### Finding the shear strain between [010] and [001] that gives ZrO2 (P2_1/c) a prescribed minimum optical phonon frequency

For ZrO2 (P2_1/c), the minimum optical phonon frequency depends on the shear strain between [010] and [001]. The aim is to find the setting that gives 100 cm⁻¹ within a tolerance of 1 cm⁻¹, and r2SCAN calculations in the unnamed code are used for this. The settings at which a calculation may be performed are restricted to 0, +2.25, +4.5 and +6.75 %.

A starting value of 103 cm⁻¹ is obtained at 0 %.

At the first setting, which lies at one end of those available, the value is too high. It follows that the next candidate is +4.5 %. This run gives 96 cm⁻¹.

A straight-line estimate from the last two runs gives approximately +1.9 %. The nearest possible setting, +2.25 %, is taken, and a value of 100 cm⁻¹ results.

The result agrees with the target within the tolerance, so the search is stopped after three runs.